We look for the biaxial strain in the (001) plane at which Ba2ZrS4 (I4/mmm) has an in-plane stress of 0.6 GPa. A result within 0.1 GPa of this counts as a match. All runs use PET-OMAD-S in UPET 0.3.1. We cannot choose any setting we like here. The only ones we can run are -1, -0.5, +0.5 and +1 %.

As a starting point we choose -0.5 %, and the calculation gives -0.7 GPa.

At this point the result is too low. Here a basic fact helps us: more stretching needs more tensile stress. Following it, we choose +0.5 % for the next run and obtain 0.6 GPa. That result lies within the tolerance, and we can stop here. The search took two runs.